For BP (zinc blende), the biaxial strain in the (001) plane required for a strain normal to the plane of -1.7 % within 0.2 % is located by successive GFN1-xTB runs in tblite 0.8.0. Calculations are available only at the following settings: -3, -1.5, +1.5 and +3 %.

An initial run at -1.5 % gives 0.9 %. The current value is too high. Since a crystal that is stretched in a plane usually gets thinner across it, the next run uses +1.5 % and gives -0.9 %. From a straight line through the last two runs, the target lies at about +2.8 %. The run at +3 %, the closest available setting, gives -1.8 %. As this is within tolerance of the target value, no further runs are needed.